# The pressure that brings Zr3Hf2O10 (R-3m) to the wanted lattice parameter c

The question is at which pressure the lattice parameter c of Zr3Hf2O10 (R-3m) reaches 43.81 Å, within 0.02 Å. I answer it with PBE calculations in VASP. The available runs cover 0, 2, 4, 6 and 8 GPa, with nothing in between.

I start at 4 GPa and get 43.93 Å. At this point the result is too high, and pressure usually shortens the lattice parameters. That points to 8 GPa, and the run there gives 43.71 Å. A straight line through the last two results points to about 6.2 GPa. I run 6 GPa, the closest setting available, and it gives 43.82 Å. It falls within the tolerance, which ends the search after three runs.